Which of 15 crystals of space group I-42m has a minimum direct gap of 1.7 eV, within 0.1 eV? To answer this, we calculate the minimum direct gap with PBEsol in Quantum ESPRESSO, one candidate at a time. Each candidate's volume per atom has been calculated before, and the values are summarised below.

```
candidate   volume per atom (Å³)
K3TaO8                    14.901
GaAl3As4                  22.875
CdAg2SiTe4                30.688
LiLaTi2O6                 11.141
Li2CdGeTe4                30.203
ZnBe3O4                    7.942
RbLaSn2O6                 13.471
La2CrO6                   15.486
Na2SrSnS4                 24.914
CaCu2SnSe4                25.246
GaAl3N4                   10.694
Al3GaSb4                  28.938
Li2ZnSnS4                 20.739
MgZn3Te4                  29.256
CaCu2SiTe4                28.868
```

The choice is guided by earlier results for crystals of space group I-42m. In these, a larger volume per atom mostly comes with a smaller minimum direct gap.

1. The search starts with GaAl3As4, which gives 1.4 eV.
2. That is too low, so the next candidate should have a smaller volume per atom: Li2ZnSnS4, at 20.739 Å³. It gives 1.7 eV.

This crystal therefore meets the target, and the search stops after two runs.